# Finding a crystal with a given effective hole mass among crystals that contain tin

We have 11 crystals that contain tin. We want one with an effective hole mass of 0.840 mₑ, give or take 0.080 mₑ. Each candidate is calculated separately with r2SCAN in VASP. Before these calculations, the structures were relaxed. The method used for that step was PBEsol.

Here is a table of the minimum direct gap for all candidates. The values come from earlier calculations.

```
candidate,structure,minimum direct gap (eV)
Si3SnO8,P3m1,3.807
SrTi2SnO6,P4/mmm,1.311
Cs2SnPbBr3Cl3,Pmmm,1.157
Mg2SiSnN4,I-4,2.956
Ba3Ta2SnO9,P-3m1,1.719
Si3GeSn2,Imm2,0.359
SnSiO4,I-4m2,3.400
TiSiSn2O8,Cmm2,2.482
Zn3SnO4,Imm2,2.207
Cs2BaSnI6,P4/m,1.797
ZrSnPb2O6,I4/m,2.869
```

Earlier results for crystals that contain tin show a trend. Those with a larger minimum direct gap mostly have a larger effective hole mass. We use this to guide our choice.

Let us begin with SnSiO4. Its effective hole mass is 2.748 mₑ. The value lies above the target. The next candidate should have a smaller minimum direct gap. Cs2SnPbBr3Cl3 has 1.157 eV, and it gives 0.120 mₑ. By a straight line through the last two points, the target lies near 1.772 eV in minimum direct gap. Cs2BaSnI6 (1.797 eV) is nearest and gives 0.389 mₑ. A linear estimate from the last two results places the target near a minimum direct gap of 2.870 eV. The closest remaining candidate is ZrSnPb2O6, at 2.869 eV, giving 0.861 mₑ. This crystal is the one we wanted. The search ends after four runs.